The aim is to identify which of 12 films that contain zinc has a surface energy of 1.71 J/m², to within 0.05 J/m². The surface energy is calculated with MACE-MPA-0+D3(BJ) in MACE 0.3.16, one candidate at a time.

Earlier calculations provide the mean nearest-neighbour distance for every candidate. These values are collected below.

```
candidate           crystal structure    film  mean nearest-neighbour distance (Å)
Zn3Cd2Se2S3(11-20)                R3m   8.0 Å                                2.371
MgZn4O5(110)                   I4/mmm   4.3 Å                                2.134
MgZn3O4(010)                       Cm   4.9 Å                                1.923
MgZnTe2(11-20)                    R3m   8.8 Å                                2.661
ZnS(110)                  zinc blende   7.7 Å                                2.291
Mg2ZnCdO4(11-20)                  R3m   4.7 Å                                1.967
ZnSe(11-20)                       R3m   8.0 Å                                2.409
Mg4ZnO5(100)                     C2/m   8.6 Å                                1.988
Mg5ZnO6(10-10)                   P31m   9.9 Å                                1.945
MgZn5O6(10-10)                   P31m  14.6 Å                                1.960
MgZnO2(110)                    P4/mmm   4.2 Å                                2.123
ZnSn2O5(001)                     Cmcm  15.4 Å                                2.008
```

Earlier results for films that contain zinc show that those with a larger mean nearest-neighbour distance mostly have a lower surface energy. This tendency guides the choice of candidates here.

The calculation for Mg2ZnCdO4(11-20), taken first, gives 1.80 J/m². The result is above the target, which points to a crystal with a larger mean nearest-neighbour distance. For Mg4ZnO5(100), with a mean nearest-neighbour distance of 1.988 Å, the value obtained is 3.25 J/m². Against the expected tendency, Mg4ZnO5(100) takes the value further from the target. Evidently, the mean nearest-neighbour distance does not determine the outcome on its own. Since the result exceeds the target, the next candidate is chosen with a larger mean nearest-neighbour distance. This is ZnSe(11-20), with a mean nearest-neighbour distance of 2.409 Å, and its calculation yields 0.53 J/m². A straight line through the last two results places the target at a mean nearest-neighbour distance of about 2.226 Å. Of the remaining candidates, ZnS(110) comes nearest, with 2.291 Å, and it gives 0.70 J/m². To raise the result, a candidate with a smaller mean nearest-neighbour distance is selected, namely ZnSn2O5(001) (2.008 Å). It yields 1.70 J/m². As this value is within the tolerance of the target, the search is concluded, and this crystal is the one sought.